Selecting among crystals that contain gallium by volume per atom

Calculations with SCAN+rVV10 in VASP 6.6.1 determine the volume per atom of 13 crystals that contain gallium, one at a time, until one comes to 9.8 Å³, within 0.7 Å³.

Known values of the mean atomic mass for all candidates are given below.

| candidate | structure | mean atomic mass (u) |
|---|---|---|
| LaYGa2O6 | R32 | 46.3 |
| GaS | Pnnm | 50.9 |
| GaInSbP | P3m1 | 84.3 |
| AgGaS2 | I-42d | 60.4 |
| GaGeTe3 | P-31m | 105.0 |
| GaAs | zinc blende | 72.3 |
| Ga6Mo | Fm-3m | 73.5 |
| MgGaInO4 | R3m | 39.0 |
| MgGaInS4 | R3m | 48.2 |
| Al3GaSb4 | P-43m | 79.7 |
| AlGaO3 | Cmc2_1 | 28.9 |
| AgGaS2 | P3m1 | 60.4 |
| GaBiSO6 | P312 | 45.2 |

For crystals that contain gallium, earlier results link the mean atomic mass to the volume per atom: where the mean atomic mass is higher, the volume per atom is mostly larger. The choice of candidates follows this. The first candidate is MgGaInO4, with a volume per atom of 11.5 Å³. With the value too high, the next candidate is AlGaO3, with a lower mean atomic mass (28.9 u). It yields 9.7 Å³. This is the crystal that was looked for, and the search ends.